Which of the crystals of two elements has the wanted maximum atomic spin moment

I search 12 crystals of two elements for a maximum atomic spin moment of 6.60 μB, allowing 0.30 μB. One candidate at a time, I compute the maximum atomic spin moment with WC in PySCF. The structures used here had already been relaxed with PBEsol.

The table below shows the density of states near the Fermi level for every candidate, taken from earlier calculations.

```
candidate    structure  DOS within 0.2 eV of the Fermi level (states/eV per atom)
HfCu         CsCl type                                                       1.24
MoP        zinc blende                                                       1.07
CoCu           WC type                                                       0.91
NdB6             Pm-3m                                                       0.63
GdPt2      cubic Laves                                                       0.44
FeB               Pnma                                                       0.75
Ru3Si            Fm-3m                                                       1.28
GdRh5           P6/mmm                                                       1.25
Fe3Si            Fm-3m                                                       0.71
GdCo5           P6/mmm                                                       1.48
GdZn2      cubic Laves                                                       0.59
CePt         CsCl type                                                       3.10
```

I choose using a trend from earlier results for crystals of two elements: where the density of states near the Fermi level is higher, the maximum atomic spin moment is mostly smaller.

I start with CePt, whose maximum atomic spin moment comes out as 0.02 μB.

To bring the value up I need a lower density of states near the Fermi level, so I calculate GdCo5 (1.48 states/eV per atom) and find 6.77 μB.

This crystal meets the requirement, and the search ends.